This search fixes the biaxial strain in its plane for which MoTe2 (single layer) reaches a mean nearest-neighbour distance of 2.7168 Å, give or take 0.0007 Å. Calculations: PBEsol, VASP. We can run the calculations only at -1.6, -0.8, 0, +0.8 and +1.6 %.

At -1.6 % the calculation returns 2.7096 Å. The value so far is too low. Since stretching a crystal usually moves its atoms apart, the next run moves to 0 %, which gives 2.7164 Å. That lies close enough to 2.7168 Å, and the search ends after two runs.